**Searching crystals that contain silver for a chosen elastic constant C33**

Here we have 12 crystals that contain silver. We want one whose elastic constant C33 is 129.79 GPa, give or take 7.00 GPa. The runs use PET-OMat-S in UPET, one candidate at a time. Below is the formation energy of each candidate, as found in earlier calculations.

| candidate | structure | formation energy (eV/atom) |
|---|---|---|
| Al2Co2Ag | R-3m | -0.03 |
| Ag3AuCl4 | I4/mmm | -0.41 |
| MgAgP | P-62m | -0.29 |
| AgPtSn2 | P-3m1 | -0.28 |
| Cu7Ag2Pd3 | P-4m2 | -0.06 |
| Co2CuAg | P3m1 | 0.22 |
| ZnAgAuGeTe4 | I-4 | -0.18 |
| Al3NiAg2 | P4/mmm | -0.23 |
| TiCoCuAg | P4mm | -0.05 |
| La2ZnAg | P4/mmm | -0.31 |
| CoCu2Ag | P4/mmm | 0.18 |
| NiAg3 | P-6m2 | 0.16 |

For crystals that contain silver, earlier results link formation energy and elastic constant C33. Where the formation energy is higher, the elastic constant C33 is mostly higher too. This helps us pick candidates.

We start with Al2Co2Ag. The result is 251.79 GPa. This lies above the target. So we move to a lower formation energy. Ag3AuCl4 has -0.41 eV/atom and gives 29.37 GPa. A linear estimate through the two most recent results gives a formation energy of about -0.24 eV/atom. Of the candidates still available, Al3NiAg2 lies nearest at -0.23 eV/atom, and its result is 103.43 GPa. Linear estimate puts the formation energy at about -0.17 eV/atom, so ZnAgAuGeTe4 (-0.18 eV/atom) is next. It gives 52.19 GPa. This goes against our guide. The result for ZnAgAuGeTe4 is further from the target. Clearly the formation energy does not decide everything. The search goes on. Since the result falls short, TiCoCuAg is chosen for its higher formation energy of -0.05 eV/atom. Result: 128.56 GPa. This crystal meets the target of 129.79 GPa. The search ends after five runs.